I look for a formation energy of -3.20 eV/atom, within 0.05 eV/atom, among 9 crystals that contain tantalum. The calculations are done with LDA in Quantum ESPRESSO 7.5, one crystal at a time.

The table below lists the mean nearest-neighbour distance of every candidate, taken from earlier calculations.

| candidate | structure | mean nearest-neighbour distance (Å) |
|---|---|---|
| TaPd | P4/mmm | 2.761 |
| HfTaC2 | P4/mmm | 2.237 |
| ZrTaV4 | F-43m | 2.646 |
| TaCrWC | P-6m2 | 2.256 |
| Ta2WN3 | P-6 | 2.054 |
| TiTaAl2 | Pmmm | 2.764 |
| HfTa2NbO8 | Cmm2 | 1.988 |
| TiTaCu2 | Pmmm | 2.635 |
| TaW2N3 | P-6m2 | 2.177 |

Earlier results for crystals that contain tantalum show that those with a larger mean nearest-neighbour distance mostly have a higher formation energy. I use this to guide my choice.

1. The first candidate is TiTaCu2. It gives 0.01 eV/atom.
2. Too high, then. I move to HfTa2NbO8, whose mean nearest-neighbour distance is smaller at 1.988 Å, and get -3.19 eV/atom.

That meets the target -3.20 eV/atom within the tolerance, so the search ends with this crystal.